The question now is at which biaxial strain in the (001) plane the elastic constant C33 of GeO2 (rutile) reaches 528.92 GPa, to within 0.90 GPa. I answer it with PBEsol calculations in Quantum ESPRESSO. The runs I have available cover -3.6, -2.4, -1.2 and 0 % and nothing in between.

At −3.6 % I obtain 516.48 GPa. My first run used a setting at one end of the range, and the value came out too low. That leaves settings on one side only, so I try −1.2 % next, which gives 529.33 GPa. This is close enough. The answer is −1.2 %, where the value is 529.33 GPa.